The search concerns 12 crystals of space group Amm2 that contain nitrogen, and the goal is a mean nearest-neighbour distance of 1.9917 Å, within 0.0500 Å. With r2SCAN+D3(BJ) in the unnamed code, the candidates are calculated one at a time.

Already available for all candidates is the mean atomic mass, listed in the following table.

| candidate | mean atomic mass (u) |
|---|---|
| B2AsN | 27.64 |
| Ga2PN | 46.11 |
| B2SbN | 39.35 |
| Sr4Bi2PN | 101.68 |
| ZrHf2TiN2 | 87.35 |
| Sr4In2PN | 78.14 |
| AlB5P3N3 | 18.00 |
| Al3PN2 | 23.32 |
| B3PN2 | 15.24 |
| B2PN | 16.65 |
| InB5P3N3 | 25.32 |
| Hf2TiMoN2 | 88.14 |

Within crystals of space group Amm2 that contain nitrogen, earlier results show the mean nearest-neighbour distance mostly rising as the mean atomic mass does, so that a higher mean atomic mass points to a larger mean nearest-neighbour distance. This guides the selection.

The search starts with Sr4In2PN. Its mean nearest-neighbour distance is 2.8283 Å. This is too high, so a crystal with a lower mean atomic mass comes next: AlB5P3N3, with 18.00 u. It gives 1.6108 Å. Drawing a straight line through the last two points, one expects the target at a mean atomic mass of roughly 36.82 u. The nearest remaining crystal is B2SbN, with 39.35 u, which yields 1.7222 Å. The result lies below the target. The next candidate therefore has a higher mean atomic mass, namely Ga2PN at 46.11 u, and gives 1.9765 Å. The calculation for Ga2PN gives 1.9765 Å, which meets the target. In all, four runs were needed.